Among 8 crystals of space group P31m, find one with an effective electron mass of 0.33 mₑ to within 0.01 mₑ. Each candidate needs its own r2SCAN+D3(BJ) calculation in VASP 6.6.1. The table shows the band gap for every candidate, taken from earlier calculations.

```
candidate      band gap (eV)
Hf3Se5S                0.914
Sn3Se5S                1.048
Al3Ga3Sb2As3P          1.237
Mg3ICl5                5.519
Mg3I5Cl                4.286
Ge2SnPb3P6             0.595
SiGeBi2Te6             0.786
GeSn2Pb3P6             0.791
```

In crystals of space group P31m, band gap and effective electron mass mostly move together. Those with a larger band gap tend to have a larger effective electron mass. We choose with this in mind. Our first choice is Sn3Se5S. The calculation gives 0.35 mₑ. Too high. The next candidate should have a smaller band gap. We take SiGeBi2Te6 (0.786 eV), which gives 0.21 mₑ. This is below the target. Next comes Hf3Se5S, whose band gap is larger: 0.914 eV. It gives 0.51 mₑ. The result is above the target. We move to GeSn2Pb3P6, with a smaller band gap of 0.791 eV. Its result is 0.33 mₑ. The search ends here. This crystal is the one.